In this example, the question is at which share of W replaced by Mo the mean nearest-neighbour distance of WS3 (P4/ncc) reaches 2.211 Å, within 0.002 Å. To answer it, we run calculations with rev-vdW-DF2 in CP2K. In this tutorial, the only settings we can run are 0, 25, 50, 75 and 100 %.

To begin, a run at 25 % yields 2.221 Å. This value is above the target, and one point alone does not show the direction to move. A second run at 75 % gives 2.199 Å. From the last two runs, a linear estimate puts the target at roughly 48 %. We take 50 %, the nearest available setting, and obtain 2.210 Å. We are now within the tolerance, which ends the search after three runs.